### Which of the sheets that contain selenium has the wanted effective electron mass

Search among 13 sheets that contain selenium for an effective electron mass of 0.30 mₑ, tolerance 0.02 mₑ. Each candidate run separately with LDA in CP2K. Earlier calculations give the minimum direct gap of each candidate. They are listed below.

| candidate | form | minimum direct gap (eV) |
|---|---|---|
| MoSe2 | 5 layers | 1.53 |
| In2TeSe | 2 layers | 0.84 |
| GaSbSe3 | single layer | 1.15 |
| GaInSe2 | 4 layers | 0.60 |
| Al4TeSeS2 | single layer | 1.39 |
| BiPTe2Se | single layer | 0.91 |
| Al2SeS | 2 layers | 2.43 |
| In4TeSeS2 | single layer | 1.33 |
| Mo2SeS3 | single layer | 1.78 |
| AlSe | 3 layers | 2.22 |
| SnSe2 | 5 layers | 0.83 |
| InSbSe3 | single layer | 1.23 |
| ZnSnSe2 | single layer | 1.27 |

We pick using a trend seen before in sheets that contain selenium. Those with a larger minimum direct gap mostly have a larger effective electron mass. The trend is not assumed beyond sheets that contain selenium.

ZnSnSe2 first. Result: 0.38 mₑ. Too high. Next comes BiPTe2Se, whose minimum direct gap is smaller at 0.91 eV. Its result is 0.09 mₑ. Linear estimate: minimum direct gap near 1.17 eV. Nearest remaining candidate is GaSbSe3, at 1.15 eV. Got 0.30 mₑ. This is the crystal we were looking for. The search ends.